Candidate crystals of four elements for a prescribed minimum direct gap

Out of 10 crystals of four elements, one is sought whose minimum direct gap equals 1.105 eV within 0.080 eV. The minimum direct gap is computed candidate by candidate with PBEsol in GPAW 26.7.0.

The volume per atom of every candidate is known from earlier calculations. The following table collects these values.

| candidate | structure | volume per atom (Å³) |
|---|---|---|
| CaMoPb2O6 | Fm-3m | 13.985 |
| CaAlSbO | P6_3mc | 21.213 |
| Mg2Cd3SeS4 | Imm2 | 19.363 |
| ZrHf2TiO8 | P2/m | 12.020 |
| HfSnSe2S2 | C2 | 29.042 |
| KNa4AuSb2 | R-3m | 28.730 |
| TlAgGe2O6 | R-3 | 14.065 |
| Sr2ZrSnO6 | Fm-3m | 13.657 |
| NaCdCuTe2 | P-4m2 | 27.404 |
| Na2ZnPbO4 | C222_1 | 15.595 |

In crystals of four elements, the minimum direct gap and the volume per atom have mostly varied in opposite directions in earlier results. The search relies on this tendency when choosing candidates.

The calculation begins with Sr2ZrSnO6 and yields 4.212 eV.

The value exceeds the target, so the search moves to a larger volume per atom. The next candidate, HfSnSe2S2, has 29.042 Å³. It yields 1.100 eV.

With this result the sought crystal is found. The search is complete.